Here the search runs over crystals, not settings: 11 crystals of three elements, each calculated in turn with revPBE in SIESTA, until one has a mean nearest-neighbour distance of 1.91 Å within 0.04 Å. The mean atomic mass of every candidate is already known:

| candidate | mean atomic mass (u) |
|---|---|
| Sc3GaN4 (P-43m) | 32.58 |
| Ti3NbSi4 (Pmmm) | 43.61 |
| FeCoF4 (Cmmm) | 31.80 |
| InBN2 (P-4m2) | 38.41 |
| BaRu2Bi2 (I4/mmm) | 151.49 |
| TaSiC2 (P6_3mc) | 58.26 |
| ZnGeN2 (P3m1) | 41.51 |
| Si2GeO6 (C222) | 24.98 |
| GaAl3N4 (P-43m) | 25.84 |
| MgCd3Se4 (P3m1) | 84.68 |
| MgSiN2 (I-42d) | 20.10 |

For crystals of three elements, earlier results suggest that the mean nearest-neighbour distance is mostly larger when the mean atomic mass is higher. We let this guide the search.

First comes Sc3GaN4: 2.08 Å. To come down, we choose MgSiN2, whose mean atomic mass is lower, at 20.10 u. Its result is 1.86 Å. Draw a straight line through the last two results: it reaches the target at a mean atomic mass of about 22.94 u. Among those left, Si2GeO6 with 24.98 u is nearest. Its result is 1.65 Å. The rule of thumb fails for Si2GeO6: its result moved away from the target. The mean atomic mass is not the whole story, so we go on. Since the value is too low, the next candidate has a higher mean atomic mass: FeCoF4 with 31.80 u, giving 2.06 Å. The result is above the target, so we move to a lower mean atomic mass. The crystal GaAl3N4, at 25.84 u, gives 1.92 Å. The answer is GaAl3N4, with 1.92 Å.